## Finding a crystal with a target maximum zone-centre phonon frequency without LO shift among crystals that contain barium

Among 9 crystals that contain barium, which has a maximum zone-centre phonon frequency without LO shift of 1072.6 cm⁻¹, within 20.0 cm⁻¹? To find out, we calculated the maximum zone-centre phonon frequency without LO shift of one candidate at a time with SevenNet-0 in SevenNet. For each candidate, the mean nearest-neighbour distance is already known from earlier calculations, as listed below.

| candidate | structure | mean nearest-neighbour distance (Å) |
|---|---|---|
| BaTi2SnO6 | Fm-3m | 2.16 |
| Ba3GaPO7 | P6_3mc | 1.90 |
| BaAl2SnO6 | I-42m | 2.04 |
| BaZrNi2Sb2 | R3m | 2.69 |
| BaSn2PbO6 | P4/mmm | 2.25 |
| BaTaSbO6 | P312 | 2.10 |
| BaNa3LuSe4 | P-43m | 2.88 |
| BaNaHfNbO6 | F-43m | 2.21 |
| BaSnCO | P3m1 | 2.25 |

In earlier results for crystals that contain barium, the mean nearest-neighbour distance and the maximum zone-centre phonon frequency without LO shift mostly move in opposite directions, so that a larger mean nearest-neighbour distance goes with a lower maximum zone-centre phonon frequency without LO shift. We use this to pick candidates.

The search begins with BaTi2SnO6. Its maximum zone-centre phonon frequency without LO shift is 747.2 cm⁻¹.

Since the result is too low, we moved to a smaller mean nearest-neighbour distance and calculated Ba3GaPO7 (1.90 Å), obtaining 1061.5 cm⁻¹.

With this result, the crystal is identified after two runs.